The biaxial strain in the (0001) plane at which WMoN2 (P3m1) attains a specified density

The aim is to find the biaxial strain in the (0001) plane at which WMoN2 (P3m1) attains a density of 12.20 g/cm³ (tolerance 0.03 g/cm³). Calculations with PET-OMat-S in UPET 0.3.1 are used to answer this. Results can be obtained at 0, +1, +2 and +3 %. Intermediate or additional settings are not available.

At 0 %, the initial calculation yields 12.53 g/cm³.

At this stage the result is too high. It is known that stretching a crystal usually lowers its density. The search therefore moves to +2 %, where the value is 12.18 g/cm³. The value is sufficiently close to the target of 12.20 g/cm³, and the search is complete after two runs.